Selecting among crystals of three elements by their isotopically pure lattice thermal conductivity at 300 K

The question here is which of 15 crystals of three elements has an isotopically pure lattice thermal conductivity at 300 K of 96.0 W/(m K) to within 3.0 W/(m K). We calculate the isotopically pure lattice thermal conductivity at 300 K candidate by candidate with PET-OMAD-S+D3(BJ), using UPET. The mean atomic mass of each candidate is already available, as the following table shows.

| candidate | structure | mean atomic mass (u) |
|---|---|---|
| Ga2SbP | P-4m2 | 73.05 |
| ScAl2N3 | P3m1 | 23.49 |
| AlIn2N3 | P-3m1 | 49.77 |
| Al3InSb4 | Pmm2 | 85.35 |
| AlInO3 | R3m | 37.96 |
| Ga3AlAs4 | R3m | 66.98 |
| Ga8Sb7P | F-43m | 90.07 |
| ScAlN2 | R-3m | 24.99 |
| MgZnTe2 | P6_3mc | 86.22 |
| Be4Te3Se | P-43m | 62.23 |
| ZnBeSe2 | Pmc2_1 | 58.08 |
| Be4TeSe3 | P-43m | 50.07 |
| Mg8Se5S3 | I4/mmm | 42.84 |
| Mg2SiO4 | spinel | 20.10 |
| La2SO2 | P-3m1 | 68.38 |

Earlier results for crystals of three elements show that those with a higher mean atomic mass mostly have a lower isotopically pure lattice thermal conductivity at 300 K, and we use this to guide the choice among them.

The first candidate is Be4Te3Se, with an isotopically pure lattice thermal conductivity at 300 K of 82.5 W/(m K).

Since the value is too low, the next candidate should have a lower mean atomic mass. We chose Be4TeSe3, with 50.07 u, and found 95.5 W/(m K).

The search ends with Be4TeSe3, which gives 95.5 W/(m K) and so meets the target after two runs.